Our task is to find, among 10 calcium-doped crystals, a crystal whose change in volume per atom equals 2.1 % within 0.2 %. Calculations with r2SCAN in VASP 6.6.1 are carried out for one candidate at a time.

The table below lists the distance to the site's neighbours of the candidates, as obtained in earlier calculations.

| candidate | crystal structure | defect | mean distance to neighbours (Å) |
|---|---|---|---|
| InCuSe2 | I-42d | Ca-doped, cell of 32 atoms | 2.7840 |
| Sc2InN3 | I4/mmm | Ca-doped, cell of 30 atoms | 2.3968 |
| Ga3AgAs2Se2 | P-4m2 | Ca-doped, cell of 32 atoms | 2.8056 |
| Sr3AlO4F | I4/mcm | Ca-doped, cell of 36 atoms | 2.8044 |
| SrSi2 | I4_1/amd | Ca-doped, cell of 30 atoms | 3.2567 |
| Sr2ZrTiO6 | I4/m | Ca-doped, cell of 30 atoms | 2.8191 |
| BaH2 | Pnma | Ca-doped, cell of 24 atoms | 2.6418 |
| BaTiO3 | P4mm | Ca-doped, cell of 40 atoms | 2.8056 |
| K2NaAlF6 | Fm-3m | Ca-doped, cell of 40 atoms | 2.2509 |
| WSi2 | I4/mmm | Ca-doped, cell of 27 atoms | 2.7242 |

Among calcium-doped crystals, a larger distance to the site's neighbours has mostly gone together with a smaller change in volume per atom in earlier results. We use this tendency to choose among the candidates. The first candidate is Ca-doped BaTiO3. Its change in volume per atom comes out as −1.2 %. Too low a value calls for a smaller distance to the site's neighbours. The next candidate is Ca-doped Sc2InN3, at 2.3968 Å, and it yields 1.6 %. Joining the last two results by a straight line, we expect the target at a distance to the site's neighbours of roughly 2.3238 Å. Among the candidates left, Ca-doped K2NaAlF6 (2.2509 Å) is nearest, and its result is 5.0 %. With these results in hand, the search ends without a match. Taken together with the rule that guided the search, the evidence places the wanted crystal's distance to the site's neighbours between 2.2509 Å and 2.3968 Å, yet none of the untried candidates falls in that interval. The closest value found was that of Ca-doped Sc2InN3, at 1.6 %.